# Picking a crystal from crystals that contain antimony to match a set Debye temperature

I want to find, among 11 crystals that contain antimony, one with a Debye temperature of 230 K within 10 K. Each candidate is calculated separately with MACE-MPA-0 in MACE 0.3.16. For each candidate I already know the volume per atom from earlier calculations:

| candidate | volume per atom (Å³) |
|---|---|
| Nb2SbC (P6_3/mmc) | 16.11 |
| Li9SbAs2 (Immm) | 15.55 |
| TaSbO5 (P1) | 14.23 |
| InNiSb (half-Heusler) | 20.88 |
| PdPt3Bi7Sb (R3) | 26.18 |
| GaIn5Sb3As3 (Cm) | 31.88 |
| Al4B4Sb5As3 (P3m1) | 21.74 |
| AlGaIn2Sb4 (P3m1) | 32.84 |
| Cs2NbSbO6 (P4/mmm) | 14.62 |
| Al3InSb4 (Pmm2) | 31.28 |
| Sc2NbSbO8 (Cm) | 14.14 |

In earlier results for crystals that contain antimony, the Debye temperature is mostly lower when the volume per atom is larger. This tells me which candidate to try.

1. For TaSbO5, my first candidate, I obtain 490 K.
2. The value is too high, so the next candidate is Al3InSb4, with a larger volume per atom of 31.28 Å³. It yields 235 K.

That matches the target of 230 K within the tolerance, so I stop here.